Finding a crystal with a chosen elastic constant C44 among crystals with the half-Heusler structure that contain tin

Among 14 crystals with the half-Heusler structure that contain tin, the aim is to find one whose elastic constant C44 is 35 GPa, within 2 GPa. Each candidate is calculated in turn with PET-OMAD-S using UPET.

The following values of formation energy come from earlier calculations on the candidates.

| candidate | formation energy (eV/atom) |
|---|---|
| MgAuSn | -0.4721 |
| ZrPdSn | -0.8338 |
| MgZnSn | -0.1324 |
| MgAgSn | -0.1959 |
| LiAlSn | -0.1862 |
| LuHgSn | -0.3835 |
| MgCuSn | -0.1988 |
| HfPdSn | -0.7613 |
| LuAuSn | -0.8158 |
| ScCuSn | -0.6093 |
| LuZnSn | -0.3962 |
| LiMgSn | -0.1314 |
| ScAgSn | -0.5053 |
| LiInSn | -0.2444 |

Among crystals with the half-Heusler structure that contain tin, a higher formation energy has mostly gone with a lower elastic constant C44 in earlier results, and the search uses this as a guide. For the first candidate, LuAuSn, the result is 40 GPa. Too high, so HfPdSn is tried next, with a higher formation energy of -0.7613 eV/atom. Its result is 58 GPa. The result for HfPdSn moved away from the target, against the rule of thumb, so the formation energy is not all that counts. The search continues. Since the value is too high, the search turns to a higher formation energy, choosing LuZnSn (-0.3962 eV/atom). It gives 11 GPa. A straight line through the last two results puts the target at a formation energy of about -0.5826 eV/atom. Among the crystals left, ScCuSn comes nearest, at -0.6093 eV/atom, and gives 55 GPa. A linear estimate places the target at a formation energy of about -0.5124 eV/atom. The nearest candidate still available is ScAgSn, with -0.5053 eV/atom, and its result is 46 GPa. To bring the value down, a crystal with a higher formation energy is chosen: MgAuSn, at -0.4721 eV/atom. It gives 36 GPa. That matches the target of 35 GPa, and the search stops with this crystal.